There are 11 crystals of space group I-42m that contain sulfur to choose from. We want one whose formation energy is -0.3447 eV/atom, to within 0.0300 eV/atom. The formation energy is calculated for each candidate in turn, with VASP at the PBEsol level. The mean atomic mass is already known for every candidate. It is listed below.

| candidate | mean atomic mass (u) |
|---|---|
| Zn4TeSeS2 | 67 |
| NaAlHg2S4 | 72 |
| MnAu2GeS4 | 81 |
| Li4TiS4 | 23 |
| NaAg2PS4 | 50 |
| Al4CSN2 | 23 |
| Au2HgGeS4 | 99 |
| K2CdSiS4 | 43 |
| LiGa2AgS4 | 48 |
| Mg2GaAuS4 | 55 |
| TiAu4S4 | 107 |

We pick candidates using earlier results for crystals of space group I-42m that contain sulfur. In that group, mean atomic masses and formation energies mostly rise together.

Candidate 1 is NaAlHg2S4. It gives -0.6813 eV/atom. This is too low. So we pick a crystal with a higher mean atomic mass: Au2HgGeS4, at 99 u. It gives -0.0934 eV/atom. Drawing a straight line through the last two results gives a mean atomic mass of about 87 u. We pick MnAu2GeS4, whose mean atomic mass of 81 u is closest. It gives -0.1632 eV/atom. After three runs, the search ends without a match. The results point to a mean atomic mass between 72 u and 81 u for the wanted crystal. No candidate left to try has a mean atomic mass in that window. The nearest value came from MnAu2GeS4, with -0.1632 eV/atom.